**Screening crystals that contain cobalt by longitudinal speed of sound**

We search 13 crystals that contain cobalt for a longitudinal speed of sound of 5.07 km/s, allowing 0.10 km/s. One candidate at a time is calculated with LDA in SIESTA.

Table: volume per atom for each candidate, taken from earlier calculations.

<table>
<tr><th>candidate</th><th>structure</th><th>volume per atom (Å³)</th></tr>
<tr><td>AlCo</td><td>CsCl type</td><td>10.9</td></tr>
<tr><td>LiSc2Co</td><td>Heusler</td><td>15.2</td></tr>
<tr><td>Hf4CoIr3Sb4</td><td>P-43m</td><td>19.5</td></tr>
<tr><td>CoSn</td><td>P6/mmm</td><td>16.1</td></tr>
<tr><td>Co2IrSn3</td><td>Cmmm</td><td>17.3</td></tr>
<tr><td>LiCoIrSi</td><td>F-43m</td><td>10.8</td></tr>
<tr><td>CoGe</td><td>P2_13</td><td>11.7</td></tr>
<tr><td>TaCo6W</td><td>P-6m2</td><td>11.1</td></tr>
<tr><td>CoGe2</td><td>fluorite</td><td>14.3</td></tr>
<tr><td>Hf2CoPd</td><td>Heusler</td><td>15.9</td></tr>
<tr><td>CoSiGe</td><td>P4/nmm</td><td>13.3</td></tr>
<tr><td>Co3N4</td><td>Fd-3m</td><td>8.4</td></tr>
<tr><td>KCoF3</td><td>cubic perovskite</td><td>12.4</td></tr>
</table>

The choice of candidate rests on a trend from earlier results for crystals that contain cobalt. Those with a larger volume per atom mostly show a lower longitudinal speed of sound.

The calculation for TaCo6W, the first candidate, gives 6.28 km/s.

Too high, so we move to a larger volume per atom. For CoGe2, with 14.3 Å³, the result is 5.10 km/s.

This crystal is the one sought, and the search ends.